We want to find the share of Tl replaced by K at which LiTlIBr (R3m) has a lattice parameter a of 4.2909 Å, within 0.0060 Å. The runs are done with PBEsol in the unnamed code. Keep in mind that calculations are available only at 0, 33.3, 66.7 and 100 %, so the answer has to be one of these settings.

We start at 100 % and obtain 4.3396 Å. Result of the first run, at an extreme setting: too high. Settings on one side are therefore excluded, and 66.7 % is run next. It gives 4.3070 Å. We moved in the right direction but fell short, so the next run is at 0 %, further on. It gives 4.2519 Å. Fitting a straight line to the last two results suggests 47 %. Rounding to the nearest available setting, we run 33.3 % and get 4.2777 Å. Between 33.3 % and 66.7 % there is no further setting to try, and neither of them is within the tolerance of the target, which lies between their results. The best we can report is 33.3 %, giving 4.2777 Å. If we draw a straight line between the two results, it crosses 4.2909 Å near 48 %.

To close, the table shows all runs in the order in which they were made.

| share replaced (%) | a (Å) |
|---|---|
| 100 | 4.3396 |
| 66.7 | 4.3070 |
| 0 | 4.2519 |
| 33.3 | 4.2777 |